The question is at which strain along [110] under uniaxial stress the uniaxial stress of LiLaBi2 (P4/nmm) reaches -0.39 GPa, within 0.09 GPa. I answered it with PBE calculations in SIESTA 5.4.2. Calculations can only be done at -1.5, -0.75, +0.75 and +1.5 %.

The first run, at -1.5 %, gives -0.88 GPa.

So far the value is too low. The next setting follows from the fact that more stretching needs more tensile stress, which points to -0.75 %. Its result is -0.40 GPa.

This is close enough to -0.39 GPa, and the search ends after two runs.